### Among crystals that contain selenium: a crystal with a target Debye temperature

For 15 crystals that contain selenium, a Debye temperature of 334.4 K is sought, within 6.0 K. One candidate at a time is calculated, using MACE-MPA-0 in MACE 0.3.16. The volume per atom of each candidate is known from earlier calculations. The values are listed below.

\begin{tabular}{lrr}
\hline
candidate & structure & volume per atom (Å³) \\
\hline
SnPb2TeSe2 & Immm & 31.087 \\
PdPt3Te5Se3 & R3 & 23.094 \\
Mg2ZnCdSe4 & I-42m & 26.959 \\
Mn6TeSe5 & R32 & 20.694 \\
Cs2Y2Hg2Se5S & Amm2 & 32.314 \\
Mg4BeSe5 & I-4 & 24.973 \\
In2CdSe4 & I-4 & 30.607 \\
Zn4Se3S & Pm-3m & 18.631 \\
ZnCd2HgSe4 & Pm & 28.670 \\
Ca5MgSe6 & Cm & 34.560 \\
TaSeN & P2\_1/c & 14.847 \\
MgHg5Se3S3 & Pm & 28.385 \\
Mn2Hg2SeS3 & R3m & 25.562 \\
AlAgSeS & R3m & 24.190 \\
Cd2Sn4Se3S3 & P2/m & 25.117 \\
\hline
\end{tabular}

Among crystals that contain selenium, a larger volume per atom has mostly been found together with a lower Debye temperature. The choice of candidates is guided by this.

First, Cs2Y2Hg2Se5S is calculated. The result is 168.3 K. This is too low. So a crystal with a smaller volume per atom is taken next: Zn4Se3S, with 18.631 Å³. It gives 310.3 K. From a straight line through the last two results, about 16.309 Å³ is expected for the volume per atom. TaSeN is nearest among those left, with 14.847 Å³. It gives 330.8 K. This is the crystal that was looked for, and the search ends.